### Finding the pressure at which CdS (wurtzite) reaches a target lattice parameter a

Calculations with Stillinger-Weber in LAMMPS are used to find the pressure at which the lattice parameter a of CdS (wurtzite) equals 4.1067 Å to within 0.0040 Å. Within this work, runs are possible at 0, 1, 2 and 4 GPa and at no other settings.

Starting at 0 GPa, the calculation gives 4.1260 Å. It is known that pressure usually shortens the lattice parameters. With the present value too high, the next run therefore uses 1 GPa, which yields 4.1040 Å.

This is within the tolerance, so the search ends here. An interpolation between the runs puts exactly 4.1067 Å at about 0.88 GPa.